The question is which of 11 crystals of three elements reaches a minimum direct gap of 5.30 eV within 0.20 eV. Each candidate gets its own PBE calculation in FLEUR. The geometries come from an earlier relaxation with PBEsol.

The mean atomic mass is already known for every candidate and is listed below.

| candidate | mean atomic mass (u) |
|---|---|
| MgZnSe2 (R3m) | 61.91 |
| Na2IF (R-3m) | 47.97 |
| MgAl2O4 (spinel) | 20.32 |
| SrGa2As2 (P2_1/c) | 75.38 |
| SiPbC2 (P-4m2) | 64.83 |
| AlBiO3 (cubic perovskite) | 56.79 |
| Al3SbAs2 (I-4m2) | 58.76 |
| Mg2SeS (P3m1) | 39.91 |
| NbAlC2 (P6_3mc) | 35.98 |
| BaLi2S2 (P-3m1) | 43.07 |
| RbZnF3 (cubic perovskite) | 41.57 |

The choice is guided by earlier results for crystals of three elements, where a higher mean atomic mass has mostly come with a smaller minimum direct gap.

1. For SiPbC2, the first candidate, I get 1.14 eV.
2. The result is too low. Next is MgAl2O4, whose mean atomic mass is lower at 20.32 u, and it gives 5.34 eV.

That matches the target of 5.30 eV, so the search ends here after two runs.